We looked among 14 crystals of four elements for one whose maximum zone-centre phonon frequency without LO shift came to 567 cm⁻¹, within 30 cm⁻¹, calculating one candidate after another with PBEsol in VASP.

The table below shows the bulk modulus for every candidate, taken from earlier calculations.

| candidate | bulk modulus (GPa) |
|---|---|
| SrCa2AsN (P4/mmm) | 60 |
| CaLi4MgSi2 (R3m) | 27 |
| AlGa2SbAs2 (Imm2) | 63 |
| MgZnCdS3 (P3m1) | 64 |
| Zn6Te3SeS2 (P31m) | 59 |
| La2CdSnO6 (P2_1/c) | 140 |
| GaInCu2O4 (R-3m) | 145 |
| Zn2CdHgS4 (Cm) | 68 |
| LiPbBO4 (I-4) | 77 |
| LuScNi2Sb2 (R3m) | 111 |
| CaPbC2O6 (R-3) | 75 |
| ZnCdHgTe3 (P3m1) | 44 |
| Li2ScInO4 (I-4m2) | 109 |
| Al2CdSnSb4 (Cm) | 47 |

For crystals of four elements, earlier results suggested that a higher bulk modulus usually meant a higher maximum zone-centre phonon frequency without LO shift, so the search followed that lead.

The first candidate was Zn2CdHgS4, with a maximum zone-centre phonon frequency without LO shift of 325 cm⁻¹.

Since the value was below the target, Li2ScInO4 was tried next, with a higher bulk modulus of 109 GPa. The result was 576 cm⁻¹.

This was the crystal in question, since its value lay within the tolerance of the target.